A scan over the share of Bi replaced by Sb to reach a wanted band gap for BiBrO (P4/nmm)

We want to find the share of Bi replaced by Sb that brings the band gap of BiBrO (P4/nmm) to 1.52 eV, give or take 0.02 eV, using LDA in SIESTA. Runs can be done at 0, 25, 50, 75 and 100 %, but not at any setting in between or beyond.

At 75 %, the first result is 1.37 eV.

The value is below the target, but one run alone cannot tell us which way to move. A second run at 100 % gives 1.29 eV.

Drawing a straight line through the last two points puts the target near 28 %, so we run at 25 %, the closest setting available, and get 1.52 eV.

That meets the target of 1.52 eV. The search is complete after three runs.